Using UPET with PET-MAD-S 1.6, the Young's modulus is calculated for one candidate at a time, to find which of 13 crystals of space group Pm that contain nitrogen has a value of 77.08 GPa, within 10.00 GPa. The following table shows the formation energy of the candidates, which is known from earlier calculations.

| candidate | formation energy (eV/atom) |
|---|---|
| Si4GeSnN8 | -0.76 |
| ZrHfTi2N2 | -1.40 |
| ZrHf5N4 | -1.58 |
| Zr3TiN2 | -1.41 |
| Si3GeSn2N8 | -0.48 |
| B8PN7 | -0.97 |
| Hf2TiCN2 | -1.70 |
| Al4Ga2In2As5N3 | -0.41 |
| ZrHfTiRuN4 | -1.39 |
| GaAs2N3 | 0.23 |
| Al2GaInN4 | -0.98 |
| Y2Sc3InN6 | -1.67 |
| ScAlGa2N4 | -1.18 |

Among crystals of space group Pm that contain nitrogen, the Young's modulus has mostly been found to decrease as the formation energy becomes higher in earlier results, so this helped decide which candidate to try next.

For the first candidate, Zr3TiN2, the calculated Young's modulus is 216.13 GPa. Since the result is above the target, a crystal with a higher formation energy is chosen next. This is Al2GaInN4, whose formation energy is -0.98 eV/atom, and it gives 259.16 GPa. Against the rule of thumb, Al2GaInN4 gives a value further from the target. So the formation energy is only a rough guide, and more candidates are tried. Since the result is above the target, a crystal with a higher formation energy is chosen next. This is Al4Ga2In2As5N3, whose formation energy is -0.41 eV/atom, and it gives 120.54 GPa. This is too high, so the next candidate has a higher formation energy: GaAs2N3, with 0.23 eV/atom. It gives 72.43 GPa. This result is close enough to the target of 77.08 GPa, so the search ends with this crystal after four runs.